This search looks for the strain along [1-100] under uniaxial stress at which CdZnS2 (P3m1) reaches a minimum direct gap of 2.449 eV, within 0.006 eV. I ran the calculations with HSE06@PBE in GPAW. I took the structures from an earlier relaxation at the PBEsol level. In this setup, runs are possible only at -3.6, -2.4, -1.2 and 0 %.

I began with a run at -1.2 %, which gave 2.416 eV. With the value too low and only one run done, I chose -2.4 % as a probe. It gave 2.377 eV. A straight line through the last two runs reaches the target at about -0.2 %. The nearest available setting is 0 %, which gave 2.452 eV. The result lies within the tolerance of the target, so no further runs are needed.